The task is to pick out, from 16 crystals of two elements, one that has a phonon-limited resistivity at 300 K of 44.0 μΩ cm within 0.8 μΩ cm. We calculate the phonon-limited resistivity at 300 K for a single candidate at a time with PBEsol, run in the unnamed code.

For each candidate we also know the Drude plasma energy from previous calculations. These values are collected in the following table.

| candidate | structure | Drude plasma energy (eV) |
|---|---|---|
| LiMg | P4/mmm | 7.02 |
| Au5Sn | C2 | 6.44 |
| Na2Au | I4/mcm | 5.88 |
| In2Rh | antifluorite | 7.13 |
| SnAs | I4mm | 7.23 |
| MoP2 | C2/m | 2.55 |
| Nb3W | Fm-3m | 8.73 |
| Nb3Ag | Cmmm | 5.69 |
| Al3Cu | I4/mmm | 10.44 |
| Al2Cu | I4/mcm | 8.75 |
| TiH2 | I4/mmm | 3.18 |
| V2W | cubic Laves | 4.48 |
| MoC | WC type | 4.29 |
| AgPd | WC type | 6.45 |
| ScCd | CsCl type | 4.16 |
| Al3Ni2 | P-3m1 | 5.38 |

To choose among the candidates, we rely on earlier results for crystals of two elements. In those, a higher Drude plasma energy has mostly been accompanied by a lower phonon-limited resistivity at 300 K.

The first candidate is Na2Au, and the calculation gives a phonon-limited resistivity at 300 K of 4.2 μΩ cm. Since the result is too low, the next candidate should have a lower Drude plasma energy. MoP2, at 2.55 eV, gives 44.5 μΩ cm. Since this result falls within the tolerance, we have found the crystal that matches 44.0 μΩ cm, after two runs.